The target is a density of 9.63 g/cm³ for TaNb4N5 (R-3m), with a tolerance of 0.01 g/cm³. The pressure is varied, and each setting is calculated with r2SCAN in VASP. Only the values 0, 1.5, 3, 4.5 and 6 GPa can be sampled in the calculations.

The first run, at 1.5 GPa, gives 9.68 g/cm³.

The last value was too high. It is known that pressure raises the density. This points to 0 GPa as the next setting. The run gave 9.63 g/cm³.

This meets the target of 9.63 g/cm³ within the tolerance. The search ends.